We have 13 crystals that contain yttrium. We want one whose bulk modulus is 186.30 GPa, give or take 5.00 GPa. The bulk modulus comes from PET-OMat-S calculations in UPET 0.3.1, one crystal after another. Here is the volume per atom for each candidate, taken from earlier calculations.

| candidate | structure | volume per atom (Å³) |
|---|---|---|
| YIn3 | Cu3Au type | 25.318 |
| Y3Hf3CoHg2 | Amm2 | 23.721 |
| Y2MoGeS8 | I-4m2 | 25.288 |
| YGaN2 | P-4m2 | 14.953 |
| Y3Te3N | P-62m | 28.415 |
| Y3ScPt4Bi4 | P-43m | 25.017 |
| YIn5N6 | C2/m | 13.354 |
| Y2TiGe2 | P4/mbm | 21.862 |
| YV3Mn3Ge6 | P6mm | 15.039 |
| YSc2AlN4 | C2/m | 11.709 |
| YRh2ReSi2 | Cmmm | 16.452 |
| GdYGe2 | Amm2 | 23.465 |
| YNbO4 | P2_1/c | 13.537 |

Earlier results for crystals that contain yttrium show that a larger volume per atom mostly goes with a lower bulk modulus. This guides the choice. We start with Y3Te3N. The result is 47.53 GPa. Below the target. Next candidate: YIn5N6, with a smaller volume per atom of 13.354 Å³. Result: 164.94 GPa. The result is below the target. Next: a crystal with a smaller volume per atom, namely YSc2AlN4 (11.709 Å³). Result: 182.81 GPa. This is the crystal we wanted. It took three runs.